## Tuning the density of Al2AsP (P3m1) by varying the pressure

Here it is shown how the pressure can be found at which the density of Al2AsP (P3m1) equals 3.13 g/cm³ to within 0.01 g/cm³. Each run is a calculation with GFN1-xTB in tblite. Calculations can be run only at the following settings: 0, 0.5, 1, 1.5 and 2 GPa.

At 0 GPa, the first run gives 3.09 g/cm³. The result obtained so far is too low. This can be corrected by using the fact that pressure raises the density. On that basis 0.5 GPa is chosen, giving 3.11 g/cm³. The next setting is found with a straight line through the last two runs, which meets the target at about 1.00 GPa. At 1 GPa, the nearest setting available, a value of 3.13 g/cm³ is obtained. The target is therefore met within the tolerance, and the search ends here after three runs.